This section searches for the biaxial strain in the (010) plane that gives TiCl2F2 (Cmmm) a volume per atom of 22.862 Å³, within 0.040 Å³, using CHGNet 0.3.0+D3(BJ) in the chgnet package. Calculations are available only at the following settings: -1, -0.5, 0, +0.5 and +1 %.

A first run at 0 % yields 23.073 Å³.

The next run uses −0.5 %. It was chosen because the value so far is too high and because stretching a crystal usually gives it more volume. The result is 22.860 Å³. With that, the target is reached within the tolerance and the workflow stops.